# Tuning the gap between filled and empty levels of ScInSi2O7 (C2) by share of O replaced by N

Which share of O replaced by N gives ScInSi2O7 (C2) a gap between filled and empty levels of 0.612 eV, to within 0.009 eV? Calculations with PBEsol in VASP 6.6.1 are used to find out. Consider only 0, 4.76, 7.14 and 14.29 %, since runs at any other setting are not possible here.

At 0 %, the calculation yields 3.587 eV. At the outermost setting the value is too high. The remaining candidates all lie on one side, and the next is 7.14 %. This run gives 0.582 eV.

Between 0 % and 7.14 % the value passes the target, so the next setting is 4.76 %. The result is 0.629 eV. The search ends without a setting that meets the target 0.612 eV. The results for the neighbouring settings 4.76 % and 7.14 % bracket it, yet both lie outside the tolerance. Setting 4.76 % comes closest, with 0.629 eV. By linear interpolation, the target would be reached at about 5.6 %.